I ran r2SCAN in GPAW 26.7.0 to find the pressure at which OsB2 (Pmmn) reaches a lattice parameter c of 4.0290 Å. The tolerance was 0.0020 Å. Any run would have to use one of 0, 4, 8 and 12 GPa.

At 0 GPa, the first result is 4.0651 Å. The current value is too high. The relevant fact here is that pressure usually shortens the lattice parameters. Following it, the next setting is 4 GPa. That run gives 4.0521 Å. From the last two runs, a linear estimate gives about 11.1 GPa. The closest available choice is 12 GPa. The result there is 4.0284 Å. This one is within the tolerance. The search is finished.

The table below lists every run in the order it was done.

\begin{tabular}{lr}
\hline
pressure (GPa) & c (Å) \\
\hline
0 & 4.0651 \\
4 & 4.0521 \\
12 & 4.0284 \\
\hline
\end{tabular}